Among 9 films that contain gadolinium, we seek one with a band gap of 0.74 eV (within 0.10 eV). Candidates are calculated singly, with PBEsol in the unnamed plane-wave code, until one meets this. The following table shows the mean nearest-neighbour distance of the candidates, as found in earlier calculations.

| candidate | crystal structure | film | mean nearest-neighbour distance (Å) |
|---|---|---|---|
| GdGaO3(001) | C2/m | 17.3 Å | 1.9507 |
| Gd2SeO2(0001) | – | 12 Å, Se at the surface | 2.4558 |
| Gd2O3(0001) | P-3m1 | 5.8 Å | 2.3005 |
| GdPt3(111) | Cu3Au type | 4.7 Å | 2.7740 |
| GdZrPt6(111) | – | 9 Å, Zr at the surface | 2.7764 |
| LaGdPt6(111) | – | 9 Å, La at the surface | 2.8272 |
| Gd2SO2(0001) | – | 12 Å, S at the surface | 2.4363 |
| GdCd(110) | CsCl type | 5.3 Å | 3.1370 |
| GdNbO4(101) | I4_1/a | 4.7 Å | 1.9503 |

The choice is guided by earlier results for films that contain gadolinium, in which those with a larger mean nearest-neighbour distance mostly have a smaller band gap.

1. Starting with Gd2SO2(0001), we obtain a band gap of 1.66 eV.
2. Since the value exceeds the target, the next candidate should have a larger mean nearest-neighbour distance. This is GdPt3(111), at 2.7740 Å, which yields 0.00 eV.
3. That is too low, so the next candidate is a crystal with a smaller mean nearest-neighbour distance: Gd2SeO2(0001), whose mean nearest-neighbour distance is 2.4558 Å. It gives 0.73 eV.

That matches the target, 0.74 eV, and the search ends here.